Search over pressure for a target volume per atom of Pd2TeSe (P-6m2)

Goal: a volume per atom of 23.552 Å³ (tolerance 0.040 Å³) for Pd2TeSe (P-6m2), by adjusting the pressure. Method: PET-MAD-S 1.6 in UPET 0.3.1. Calculations can be carried out at 0, 1, 2 and 3 GPa and at no other setting.

Starting point: 0 GPa, result 24.422 Å³.
The value so far is too high. Since pressure lowers the volume per atom, I moved to 1 GPa, which gave 24.103 Å³.
From a straight line through the last two runs I expected the target near 2.7 GPa. The run at 3 GPa, the nearest setting, gave 23.531 Å³.
The result lies within the tolerance of the target, so no further runs are needed.